Using LDA in FLEUR, candidates from 14 crystals that contain magnesium are calculated one after another until one has a band gap of 2.491 eV, within 0.100 eV. All crystal structures had first been relaxed with PBE. Known mean atomic masses of the candidates:

| candidate | structure | mean atomic mass (u) |
|---|---|---|
| MgCd3Te2Se2 | P3m1 | 97 |
| Mg3HgO4 | Cmmm | 42 |
| MgSiN2 | I-42d | 20 |
| MgZnSe2 | P4/mmm | 62 |
| SrMgSO | R3m | 40 |
| LiMg2Ag | Heusler | 41 |
| Mg3Zn2O5 | Immm | 28 |
| MgSe | rock salt | 52 |
| Mg3CdO4 | Cm | 31 |
| MgZnSe2 | R-3m | 62 |
| LiMgP | Pnma | 21 |
| MgCdCo4O8 | F-43m | 36 |
| Mg3In3SiGe | Pm | 65 |
| MgGeO3 | R32 | 29 |

The choice is guided by earlier results for crystals that contain magnesium: where the mean atomic mass is higher, the band gap is mostly smaller.

Mg3In3SiGe is run first and yields 0.000 eV. Too low, so next is MgSiN2, with its lower mean atomic mass (20 u). It comes out at 3.345 eV. A straight line through the last two results puts the target at a mean atomic mass of about 31 u. Of those left, Mg3CdO4 comes nearest (31 u) and gives 1.703 eV. Joining the last two results by a straight line points to a mean atomic mass of about 26 u. Among the rest, Mg3Zn2O5, at 28 u, is closest. Its result is 2.443 eV. This is the crystal the search was for, and no further candidate is checked.